Among 13 crystals of space group R3m that contain phosphorus, a crystal with a band gap of 0.73 eV, within 0.07 eV, is sought. The candidates are calculated individually with r2SCAN in VASP 6.6.1. The geometries were not optimised in these runs but taken from relaxations performed with PBE. Each candidate is listed below together with its known mean atomic mass.

| candidate | mean atomic mass (u) |
|---|---|
| Ga3B2Sb2P3 | 57 |
| ZnSiSbP | 62 |
| Ga3In2Sb4P | 96 |
| Al3Ga4As4P3 | 54 |
| Al5As4P | 47 |
| Al4SbP3 | 40 |
| CaZnPI | 66 |
| Li2ZnCdP2 | 42 |
| Al4AsP3 | 34 |
| GaIn3P4 | 67 |
| SnPbBiP | 141 |
| Ga2SbP | 73 |
| Al2In5As3P4 | 70 |

The selection is guided by a trend seen in earlier results for crystals of space group R3m that contain phosphorus: those with a higher mean atomic mass tend to have a smaller band gap.

The first candidate is SnPbBiP, with a band gap of 0.00 eV.

Since the value falls short of the target, the next candidate has a lower mean atomic mass. This is Ga3In2Sb4P (96 u), which yields 0.00 eV.

The last value being too low, Al2In5As3P4 follows, with a lower mean atomic mass of 70 u. It returns 0.72 eV.

Since the value is sufficiently close to the target of 0.73 eV, this is the crystal that was being looked for. The search required three runs.